Finding the biaxial strain in the (0001) plane that gives GeC (P3m1) a chosen maximum zone-centre phonon frequency without LO shift

For GeC (P3m1) we are looking for the biaxial strain in the (0001) plane that gives a maximum zone-centre phonon frequency without LO shift of 820 cm⁻¹, with a tolerance of 2 cm⁻¹. The calculations use PBEsol in the unnamed plane-wave code. The list of possible settings is short: -4.5, -3, -1.5 and 0 %. Nothing outside that list can be run.

We begin at 0 %, which gives 775 cm⁻¹. Since the first run sat at one end of the range and its value was already too low, there is only one direction left to go. So we move to −3 %, which gives 802 cm⁻¹.

A straight line through the last two runs reaches the target at about −5.0 %. The nearest setting we can use is −4.5 %, and it gives 820 cm⁻¹. This result is close enough to the target of 820 cm⁻¹, which ends the search.